This page tracks a search among 9 crystals that contain magnesium. The goal is a Debye temperature of 226 K, give or take 10 K. Candidates are calculated one by one with PET-MAD-S 1.6 in UPET.

For all candidates, the mean atomic mass is known in advance:

| candidate | structure | mean atomic mass (u) |
|---|---|---|
| MgGeCS | Pmm2 | 35.25 |
| Mg3CdTe3S | Pmm2 | 75.02 |
| MgCu2GeSe4 | I-42m | 67.49 |
| MgZnSe2 | P-4m2 | 61.91 |
| CaMgZn2Sn2Se8 | C2 | 76.02 |
| MgSe | wurtzite | 51.64 |
| NaMgSb | P4/nmm | 56.35 |
| Mg3Zn6Cd3Se8S4 | Cm | 65.10 |
| MgSnN2 | P3m1 | 42.76 |

Earlier results for crystals that contain magnesium show a trend. Those with a higher mean atomic mass mostly have a lower Debye temperature. We use this to guide the choice.

1. The search begins with CaMgZn2Sn2Se8, which gives 179 K.
2. Too low. We move to a lower mean atomic mass and try MgCu2GeSe4 (67.49 u). The result is 250 K.
3. From a linear estimate, the target sits at a mean atomic mass of about 70.37 u. Mg3CdTe3S (75.02 u) is the closest candidate left. We get 203 K.

Status: finished, no crystal found. From the results and the search rule, the wanted crystal would need a mean atomic mass from 67.49 u to 75.02 u. No remaining candidate has a mean atomic mass in that span. The closest value was the one for Mg3CdTe3S, at 203 K.